Among 13 crystals that contain scandium, you look for a volume per atom of 9.95 Å³, with a tolerance of 0.60 Å³. The calculations run one by one in VASP 6.6.1 with LDA. The table gives the mean atomic mass, already known, for every candidate.

```
candidate           mean atomic mass (u)
Sc2GaInS6 (P-6m2)                   46.7
Sc4AlN5 (R-3m)                      27.7
Lu2ScGaO6 (P-6m2)                   56.1
YScAlN3 (P3m1)                      33.8
Y3ScPt4Bi4 (P-43m)                 160.7
ScInO3 (R3c)                        41.6
ScAlN2 (Fd-3m)                      25.0
La2ScTi (Pmm2)                      92.7
ScRu (CsCl type)                    73.0
Li2ScTa (Pmm2)                      59.9
ScSbTe3 (C2)                       109.9
LuScO3 (P3m1)                       53.6
Y2ScInN4 (R-3m)                     49.2
```

Earlier results for crystals that contain scandium show that a higher mean atomic mass mostly goes with a larger volume per atom. We use this to choose the next candidate.

The first candidate is Y3ScPt4Bi4, and its volume per atom comes out as 23.47 Å³.

That is too high, so the next candidate has a lower mean atomic mass: ScRu, with 73.0 u. It gives 15.47 Å³.

The value is too high. Next is ScInO3, whose mean atomic mass of 41.6 u is lower, and the result is 11.87 Å³.

The result lies above the target. You move to a lower mean atomic mass and pick Sc4AlN5 (27.7 u), which yields 10.37 Å³.

The value is close enough to 9.95 Å³, so this crystal is the answer.